Searching crystals of space group Imm2 that contain oxygen for a target band gap

Our task is to find, among 12 crystals of space group Imm2 that contain oxygen, a crystal with a band gap of 3.958 eV, within 0.100 eV. Each candidate gets its own PBEsol calculation in Quantum ESPRESSO. Before these calculations, we relax the crystal structures with a different method, PBE.

The mean atomic mass is known for each crystal, and we list it below:

```
candidate  mean atomic mass (u)
MgZn2O3                    33.8
BaHfAl2O6                  46.6
BaZrAl2O6                  37.9
HfAl2PbO6                  53.6
BaSrZr2O6                  50.3
ScAl2InO6                  31.0
NaNO2                      17.2
MgCr4FeO8                  29.7
LiNO2                      13.2
CaHfAl2O6                  36.9
BaTi2PbO6                  53.6
BaSrHf2O6                  67.8
```

For crystals of space group Imm2 that contain oxygen, earlier results tell us something useful: when the mean atomic mass is higher, the band gap is mostly larger too. So we let the mean atomic mass steer the search. The first candidate is MgZn2O3, which gives 1.349 eV. Too low. We move to a higher mean atomic mass and take HfAl2PbO6, whose mean atomic mass is 53.6 u. It gives 3.083 eV. The linear estimate from our last two results points to a mean atomic mass of about 63.6 u. We take BaSrHf2O6, nearest at 67.8 u, and get 3.876 eV. That matches what we want, so this crystal is our answer.